Which thickness of a film with (100) faces gives WMoSi4 (C2/m) a density of states near the Fermi level of 0.39 states/eV per atom, within 0.04 states/eV per atom? Runs with PBEsol in GPAW are used to find it. Runs are available only at 3.9, 7.8, 11.7 and 15.6 Å.

Starting at 7.8 Å, the calculation gives 0.56 states/eV per atom. The value exceeds the target. With only one run the direction is unclear. At 11.7 Å, the second run gives 0.41 states/eV per atom. The value 0.41 states/eV per atom at 11.7 Å lies within the tolerance. The target of 0.39 states/eV per atom is reached.